# Locating the biaxial strain in the (0001) plane at which Ga2BAs3 (P3m1) reaches a target band gap

This section determines the biaxial strain in the (0001) plane that gives Ga2BAs3 (P3m1) a band gap of 0.392 eV, within 0.009 eV, from r2SCAN calculations in GPAW. The available settings are limited to -1, 0, +1 and +2 %.

We start at 0 % and obtain 0.326 eV. The result lies below the target, so we probe +2 % to see which way the value moves. This run gives 0.216 eV. A straight line through the last two runs reaches the target at about -1.2 %. The nearest available setting is -1 %, which gives 0.389 eV. This lies within the tolerance of the target, and the search ends here.